We look for the share of Sc replaced by Ga that brings the lattice parameter c of Sc2O3 (R-3c) to 13.81 Å (tolerance 0.04 Å), calculating with MACE-MPA-0 in MACE. Only the settings 0, 25, 50, 75 and 100 % are available for runs.

A first run at 25 % yields 14.25 Å.

Too high, but one run alone gives no direction. A second run at 75 % gives 13.81 Å. That is close enough to the target of 13.81 Å, and no further runs are needed.